The question is at which pressure the lattice thermal conductivity at 300 K of MgZnSeS (P3m1) reaches 7.4 W/(m K), within 0.6 W/(m K). Calculations with PBEsol in VASP provide the answer. Only the settings 0, 1.5, 3 and 6 GPa can be examined, as the runs are restricted to these values.

The value obtained at 0 GPa, the starting point, is 10.7 W/(m K). With the first run placed at one end of the range of settings and its result too high, the remaining candidates all lay on one side, and the following run, at 1.5 GPa, gave 10.4 W/(m K). A further step in the same direction, to 6 GPa, yields 6.2 W/(m K). As the target lies between the results for 1.5 GPa and 6 GPa, the intermediate setting 3 GPa was calculated, with the result 9.2 W/(m K). The search ended without a suitable setting. The target of 7.4 W/(m K) lies between the results for the neighbouring settings 3 GPa and 6 GPa, but neither comes within the tolerance. The closer of the two is 6 GPa, with 6.2 W/(m K), and a straight line between the two results reaches the target at about 4.8 GPa.